Tuning the lattice parameter c of SiGe (C2/c) through the pressure

Using r2SCAN in VASP 6.6.1, we search for the pressure that gives SiGe (C2/c) a lattice parameter c of 6.7532 Å, within 0.0030 Å. The choice is limited to 0, 0.5, 1, 1.5 and 2 GPa, because runs were possible only at these settings.

A first run at 0.5 GPa results in 6.7771 Å. Up to this point the value was too high. It is known that pressure usually shortens the lattice parameters, so the search moved to 1.5 GPa and obtained 6.7519 Å. The difference from the target is within the tolerance, and the search was complete after two runs. By interpolation between the runs, exactly 6.7532 Å corresponds to about 1.448 GPa.